Finding a crystal with a set ionisation energy among films that contain scandium

The task is to find, among 8 films that contain scandium, one whose ionisation energy is 8.050 eV, within 0.100 eV. Candidates are calculated one after another with optB88-vdW in CP2K. These calculations start from structures that had already been relaxed with PBEsol.

Earlier calculations give the following values of band gap for the candidates:

| candidate | crystal structure | film | band gap (eV) |
|---|---|---|---|
| Sc2AlIn2N5(010) | Imm2 | 4.5 Å | 1.0 |
| ScInO3(001) | C2/m | 13.1 Å | 2.8 |
| Sc2Al3B5N10(11-20) | – | 7 Å, Sc at the surface | 1.9 |
| CsScF4(100) | I-4m2 | 4.1 Å | 6.0 |
| Y2Sc3N5(010) | Immm | 9.3 Å | 0.2 |
| ScGaN2(10-10) | R-3m | 5.4 Å | 0.9 |
| YSc3InN5(010) | Imm2 | 9.2 Å | 0.8 |
| ScAlN2(11-20) | R-3m | 9.1 Å | 1.0 |

For films that contain scandium, earlier results show that the ionisation energy is mostly higher where the band gap is larger. We let this guide the search.

1. The first candidate is ScInO3(001), with an ionisation energy of 6.827 eV.
2. Because the result is too low, CsScF4(100) is calculated next. Its band gap of 6.0 eV is larger, and it yields 7.987 eV.

This is the crystal we were looking for, so the search ends here.